# Matching a target in-plane stress in MnHgTe2 (P-4m2) through the biaxial strain in the (001) plane

Here the goal is an in-plane stress of 0.25 GPa for MnHgTe2 (P-4m2), within 0.05 GPa, and the setting to vary is biaxial strain in the (001) plane. All runs use PBE in VASP 6.6.1. Runs were only possible at -1.5, -0.75, +0.75 and +1.5 %, so the answer is limited to those points.

First try: -1.5 %, which gives -0.54 GPa. The value so far is too low. Since more stretching needs more tensile stress, the next setting to try is -0.75 %, which gave -0.27 GPa.

From a linear estimate through the last two runs, the target should be near +0.69 %. The closest available setting, +0.75 %, gives 0.26 GPa. Close enough: the result is within tolerance, and three runs were needed in total.

The full list of runs, kept in the order they were carried out, is below.

| strain (%) | in-plane stress (GPa) |
|---|---|
| -1.5 | -0.54 |
| -0.75 | -0.27 |
| 0.75 | 0.26 |